Calculations with PBE in VASP 6.6.1 are used to determine the pressure at which the density of Na2WO4 (spinel) equals 6.1 g/cm³, within 0.1 g/cm³. Only a limited set of settings is available for the calculations, namely 0, 5, 10 and 20 GPa.

The search is begun at 0 GPa, where 4.9 g/cm³ is found. It is known that pressure raises the density. With the current value too low, the setting is therefore moved to 5 GPa, and 5.3 g/cm³ is obtained. As the previous step was correct in direction but short of the target, the next run is made at 10 GPa, giving 5.6 g/cm³. A straight-line estimate from the last two runs gives approximately 18.3 GPa. The nearest possible setting, 20 GPa, is taken, and a value of 6.1 g/cm³ results. The result agrees with the target within the tolerance, so the search is stopped after four runs.

For reference, every run is summarized below in the order of execution.

```
pressure (GPa)  density (g/cm³)
0                           4.9
5                           5.3
10                          5.6
20                          6.1
```